There are 10 crystals that contain caesium to choose from, and the target is a volume per atom of 37.23 Å³, within 0.80 Å³. Each candidate gets its own PBE calculation in GPAW 26.7.0. The mean atomic mass of every candidate is already known and is listed below.

| candidate | structure | mean atomic mass (u) |
|---|---|---|
| Cs2Ga2TeS3 | P1 | 78.63 |
| CsRb3Br2Cl2 | I4/mmm | 77.50 |
| CsPb2Br5 | I4/mcm | 118.35 |
| CsMo2O6 | Fd-3m | 46.76 |
| Cs2Zn2Br3Cl3 | P-6m2 | 74.26 |
| Cs2INO8 | I-4m2 | 44.56 |
| CsRbLi4I6 | C2/m | 83.96 |
| Cs3RbGa4S8 | C2 | 63.72 |
| Cs2Se3 | Cmc2_1 | 100.55 |
| CsPbI2Cl | Pmmm | 125.87 |

Earlier results for crystals that contain caesium show that those with a higher mean atomic mass mostly have a larger volume per atom as well, which helps guide the choice.

The first candidate is Cs2INO8, and its volume per atom comes out as 22.08 Å³.

To bring the value up, a crystal with a higher mean atomic mass is chosen: CsRbLi4I6, at 83.96 u. It gives 37.38 Å³.

That matches the target of 37.23 Å³, so this crystal is the one sought.